# Searching crystals that contain lead for one with a wanted volume per atom

The question was which of 12 crystals that contain lead comes to a volume per atom of 12.60 Å³, within 0.70 Å³. I calculated the volume per atom one candidate at a time with LAK in VASP 6.6.1. Below is a table of the candidates with their mean atomic mass, known in advance.

| candidate | mean atomic mass (u) |
|---|---|
| WMoPb2O8 (I-4) | 68.52 |
| ScTaPb2O6 (Pmm2) | 73.63 |
| BaSn2PbO6 (Pmm2) | 67.79 |
| SrSn2PbO6 (P4/mmm) | 62.82 |
| SnPb4Se5 (I4/mmm) | 134.24 |
| Pb4Te3Se (Pm-3m) | 161.32 |
| Ti2GePbO6 (P4mm) | 47.16 |
| ZrSnPb2O6 (P4/mmm) | 72.03 |
| Si3PbC4 (P3m1) | 42.44 |
| Sr2SnPbO6 (Fm-3m) | 59.71 |
| CaTi2PbO6 (P4/mmm) | 43.90 |
| HfTiPb2O6 (Imm2) | 73.68 |

The choice was guided by earlier results for crystals that contain lead, where those with a higher mean atomic mass mostly also have a larger volume per atom.

For ZrSnPb2O6, the first one I calculated, the result was 14.40 Å³. Since the result was above the target, I moved to SrSn2PbO6, with a lower mean atomic mass of 62.82 u, and got 13.79 Å³. A straight line through the last two results puts the target at a mean atomic mass of about 44.85 u. Of the crystals left, CaTi2PbO6 comes nearest, at 43.90 u, and it gave 12.11 Å³. That matches 12.60 Å³, so this crystal is the one the search was after.